## Finding the thickness of a film with (100) faces for a target density of states near the Fermi level in NbSiAs (P4/nmm)

The question is at which thickness of a film with (100) faces the density of states near the Fermi level of NbSiAs (P4/nmm) reaches 0.603 states/eV per atom, within 0.020 states/eV per atom. Calculations with LDA in VASP answer it. The crystal structures had been relaxed beforehand with a different method, PBEsol. The available settings are limited to 5.2, 7, 8.7 and 10.4 Å.

A first calculation at 8.7 Å yields 0.497 states/eV per atom. The first value lies below the target. One run cannot tell which way to move. A second run at 10.4 Å gives 0.423 states/eV per atom. The change moved away from the target. So the search turns to 7 Å, on the other side. The result is 0.606 states/eV per atom. That meets the target of 0.603 states/eV per atom. No further runs are needed.